## Finding the biaxial strain in the (110) plane that sets the volume per atom of KNbO3 (cubic perovskite)

For KNbO3 (cubic perovskite), the biaxial strain in the (110) plane is changed until the volume per atom is 12.472 Å³, within 0.020 Å³. All runs are done with PBEsol in CP2K. Only the values -2.25, -1.5, -0.75 and 0 % can be sampled in the calculations.

The first run, at 0 %, gives 12.852 Å³. The last value was too high. It is known that stretching a crystal usually gives it more volume. This points to −1.5 % as the next setting. The run gave 12.596 Å³. The last two runs, joined by a straight line, point to about −2.23 %. At −2.25 %, the nearest available setting, the result is 12.469 Å³. This result lies close enough to the target of 12.472 Å³. The search stops after three runs.